### Pressure required for a given mean nearest-neighbour distance of Al3In3Sb4P2 (P3m1)

The aim is to find the pressure at which the mean nearest-neighbour distance of Al3In3Sb4P2 (P3m1) reaches 2.562 Å, within 0.001 Å. This is determined with PBEsol calculations in VASP. Runs are available at 0, 0.5, 1 and 2 GPa and at no intermediate or further settings.

The first run, at 0 GPa, gives 2.568 Å. The result so far is too high. Since pressure usually brings the atoms closer together, the next run used 1 GPa, which gave 2.554 Å. From the last two runs, a linear estimate gives roughly 0.43 GPa. The next run is therefore at 0.5 GPa, the nearest possible setting, and gives 2.561 Å. This is sufficiently close to the target of 2.562 Å, so the search ends after three runs.